# Matching a chosen density within crystals that contain iron

This search goes through 12 crystals that contain iron one at a time, calculating the density with PBEsol in VASP, until one reaches 6.597 g/cm³ within 0.200 g/cm³.

Known values of mean atomic mass for all candidates:

```
candidate,structure,mean atomic mass (u)
MnFeCo2,Imm2,57.16
LiIn3Fe6Sb3,P-6m2,80.90
FeCoNi2B4,Pm,34.43
TaFeSi2Pb2,C2/m,117.89
MnFeNi6,Pmm2,57.87
Y2Fe3CoB4,C222,44.75
SrFeSnBi,I4/mmm,117.79
Fe2CS,Pmc2_1,38.94
LaYFe2O6,I-42m,43.55
Fe2Pd9Pt,P4/mmm,105.38
CrFeB7C,Pm,19.55
Fe2Ni2PdPt3,Pmm2,115.09
```

For crystals that contain iron, earlier data show a higher density mostly accompanying a higher mean atomic mass. That trend informs which candidate comes next.

The first candidate is Fe2Pd9Pt, and its density comes out as 12.325 g/cm³. That is too high, so a crystal with a lower mean atomic mass is next: Fe2CS, whose mean atomic mass is 38.94 u. It gives 6.669 g/cm³. This is the crystal we were looking for, so the search stops here.